The search here runs through 8 bromine-doped crystals that contain sulfur, looking for a substitution energy of 2.5 eV within 0.1 eV. Each candidate is calculated in turn with PBE, using GPAW 26.7.0.

For every candidate, the change in volume per atom is known from previous calculations:

```
candidate  crystal structure                                                               defect  change in volume (%)
Ge2Se3S                   C2    Br-doped, +2% biaxial strain in the (100) plane, cell of 36 atoms                  1.78
Li2S                    Immm  Br-doped, +3.6% biaxial strain in the (110) plane, cell of 24 atoms                  1.27
Hf2S                P6_3/mmc                                           Br-doped, cell of 24 atoms                  1.06
Hf2CS                   R-3m                                           Br-doped, cell of 28 atoms                  1.73
LiGaS2                 I-42d                                           Br-doped, cell of 32 atoms                  2.50
AlInS3                   R3c                                           Br-doped, cell of 30 atoms                  3.20
SnS2                   Fd-3m                                           Br-doped, cell of 24 atoms                  1.84
HfSnS4                  Imma                                           Br-doped, cell of 24 atoms                  2.78
```

Earlier results for bromine-doped crystals that contain sulfur show that those with a larger change in volume per atom mostly have a lower substitution energy, which helps guide the choice. The search starts with Br-doped Ge2Se3S, which gives 0.5 eV. To bring the value up, a crystal with a smaller change in volume per atom is chosen: Br-doped Hf2S, at 1.06 %. It gives 2.5 eV. This crystal fits, and the search ends here.